A search among crystals that contain titanium for a chosen formation energy

This search aimed to find, among 10 crystals that contain titanium, one whose formation energy came within 0.080 eV/atom of -1.258 eV/atom. Each candidate was calculated in turn with PBEsol using the unnamed plane-wave code. The table below lists the volume per atom of the candidates, as obtained in earlier calculations.

| candidate | volume per atom (Å³) |
|---|---|
| HfTiW2O8 (P2/m) | 11.30 |
| Sr2TiSnO6 (I4/m) | 12.47 |
| LaTiGa4 (P6/mmm) | 18.78 |
| TiVSi4 (F222) | 13.08 |
| Ti3CrN4 (C2/m) | 9.03 |
| Ti4CN3 (Pm-3m) | 9.42 |
| Ti3Nb3Si4 (Amm2) | 15.19 |
| Ti3SnPb2O9 (P-3m1) | 11.98 |
| TiP (NiAs type) | 15.33 |
| HfTiS4 (P2_1/m) | 18.15 |

For crystals that contain titanium, a larger volume per atom had mostly coincided with a higher formation energy in earlier results, so candidates were selected with this in mind.

The calculation for HfTiW2O8, the first candidate, gave -2.518 eV/atom.

To bring the value up, the search moved to a larger volume per atom: TiP, with 15.33 Å³, gave -1.222 eV/atom.

With this result the crystal being looked for had been found, after two runs.